We search for the biaxial strain in the (11-20) plane that brings the mean nearest-neighbour distance of ZnO (wurtzite) to 1.9960 Å ± 0.0020 Å, using PBE in VASP 6.6.1. The accessible settings are limited to -3, -1.5, 0, +1.5 and +3 %.

The search begins at 0 %, with a result of 2.0033 Å.
The value so far is too high. Since stretching a crystal usually moves its atoms apart, the next run uses -3 %, which gives 1.9890 Å.
A straight line through the last two runs reaches the target at about -1.5 %. The nearest available setting is -1.5 %, which gives 1.9949 Å.
With the result this close to 1.9960 Å, within the tolerance, no further runs are needed. The search took three runs.